### Search for the strain along [111] under uniaxial stress at which CeO2 (fluorite) reaches a set density

At which strain along [111] under uniaxial stress does the density of CeO2 (fluorite) come to 7.016 g/cm³, within 0.005 g/cm³? I settle this with r2SCAN calculations in VASP. The set of settings I can compute is fixed to 0, +1.5, +3 and +4.5 %, and no other setting can be checked.

I begin with a run at +3 % and obtain 7.055 g/cm³. The result so far is too high. Since stretching a crystal usually lowers its density, I move to +4.5 %, which gives 7.018 g/cm³. The result lies within the tolerance. I end the search after two runs.